**A crystal with a chosen maximum zone-centre phonon frequency without LO shift from among crystals of space group Pm**

We seek, among 9 crystals of space group Pm, a crystal with a maximum zone-centre phonon frequency without LO shift of 371.5 cm⁻¹ to within 10.0 cm⁻¹. Each candidate is calculated in turn with PBEsol, using VASP. Earlier calculations provide the mean nearest-neighbour distance for every candidate, as collected below.

```
candidate   mean nearest-neighbour distance (Å)
Al6As5P                                  2.4290
Al2In2SbP3                               2.4729
AlGa2InSb4                               2.6721
GaAl3N4                                  1.8968
PdPt2IrSi4                               2.4078
Al3InP4                                  2.3822
GeSnTe2                                  2.9164
GeSnSe2                                  2.7011
GeSnS2                                   2.4941
```

Earlier results for crystals of space group Pm show that those with a larger mean nearest-neighbour distance mostly have a lower maximum zone-centre phonon frequency without LO shift. This guides the choice among the candidates.

The search starts with Al6As5P, and the result is 413.6 cm⁻¹.

Being too high, this points towards a larger mean nearest-neighbour distance. The candidate GeSnS2, with a mean nearest-neighbour distance of 2.4941 Å, gives 268.2 cm⁻¹.

A straight line through the last two results puts the target at a mean nearest-neighbour distance of about 2.4478 Å. Of the candidates left, Al2In2SbP3 comes nearest, with 2.4729 Å, and it gives 373.0 cm⁻¹.

This meets the target 371.5 cm⁻¹ within the tolerance, and the search among the crystals concludes after three runs.